Using UPET with PET-OMat-S, the bulk modulus is calculated for candidates from 12 crystals that contain lead, one at a time, until one reaches 61.5 GPa within 3.0 GPa.

Earlier calculations give the following values of volume per atom for the candidates.

```
candidate	volume per atom (Å³)
ZnPbSbP (Pmm2)	29.22
Zr2Si3Pb (C2/m)	18.98
Mg7PbTe2Se6 (Amm2)	30.25
PbAs2O6 (P-31m)	13.26
Mg3PbSe2S2 (Cmmm)	21.94
Ge2SnPb2C (I-4m2)	27.35
Pb4TeSeS2 (Cmmm)	30.02
ZnCo4Pb (P-6m2)	13.59
Si2PbN4 (I-42d)	12.07
ZrCuPb2 (P4/nmm)	22.11
ThNiPb (P-62m)	22.82
Ge2SnPbAs2P2 (Cm)	22.56
```

For crystals that contain lead, previous results indicate that the bulk modulus is mostly lower where the volume per atom is larger, and the search makes use of this.

First to be calculated is Ge2SnPbAs2P2, with a bulk modulus of 46.7 GPa.

With the value below the target, a candidate with a smaller volume per atom is needed, and Zr2Si3Pb (18.98 Å³) gives 103.6 GPa.

A straight line through the two most recent results gives an estimated volume per atom of 21.63 Å³ for the target. Mg3PbSe2S2, whose volume per atom of 21.94 Å³ is the nearest available, gives 59.7 GPa.

The result is within tolerance of the target, which identifies this as the crystal sought.